**Adjusting biaxial strain in the (0001) plane to set the Poisson's ratio of MgGeN2 (R3m)**

Calculations with PBEsol in Quantum ESPRESSO 7.5 were used to find the biaxial strain in the (0001) plane that brings the Poisson's ratio of MgGeN2 (R3m) to 0.3094 within 0.0020. The computed settings are restricted to -2.4, -1.2, 0, +1.2 and +2.4 %.

At 0 %, the first calculation yields 0.2838.

The result lies below the target. A second run at +2.4 %, needed to establish the direction, gives 0.2620.

A straight line through the last two runs reaches the target at about -2.8 %. The nearest available setting is -2.4 %, which gives 0.3091.

The deviation from the target of 0.3094 is within the tolerance, and the search ends after three runs.

The runs are collected below in the order in which they were made.

\begin{tabular}{lr}
\hline
strain (\%) & Poisson's ratio \\
\hline
0 & 0.2838 \\
2.4 & 0.2620 \\
-2.4 & 0.3091 \\
\hline
\end{tabular}